This section searches 11 crystals that contain gallium for a shear modulus of 37.20 GPa within 4.00 GPa, calculating one candidate at a time with r2SCAN in VASP.

The following table lists the candidates together with their volume per atom, taken from earlier calculations.

```
candidate	structure	volume per atom (Å³)
Al3GaAs3P	R3m	22.22
Ga3As2P	I-4m2	21.88
AlGa3O6	R3	9.38
GaIn2P3	P3m1	23.88
AlGaO3	R3c	9.07
Mg2AlGa3O8	R-3m	10.16
Ga5BAs6	P3m1	21.28
GaInSb2	P3m1	32.06
Ga4As3P	P-43m	22.10
Ga3BN4	P-43m	9.83
Al2Ga2Sb2AsP	Pm	25.27
```

Earlier results for crystals that contain gallium show that those with a larger volume per atom mostly have a lower shear modulus. This guides the choice of the next candidate.

Starting with AlGaO3, one obtains 134.14 GPa. This is too high, so a crystal with a larger volume per atom is taken next: GaIn2P3, with a volume per atom of 23.88 Å³. It gives 39.51 GPa. Since this crystal matches the target of 37.20 GPa, the search concludes with it.